For TaNbSe5 (Cmcm), find the pressure that gives a density of 4.305 g/cm³, within 0.010 g/cm³. Method r2SCAN, program VASP. Only 0, 1, 2 and 3 GPa are available as settings.

The first setting, 0 GPa, gives 4.023 g/cm³.

Value too low. Because pressure raises the density, the search moves to 1 GPa. Result: 4.113 g/cm³.

The last two points, joined by a straight line, give about 3.1 GPa. Closest available is 3 GPa, giving 4.311 g/cm³.

This meets the target: 3 GPa, with 4.311 g/cm³, after three runs.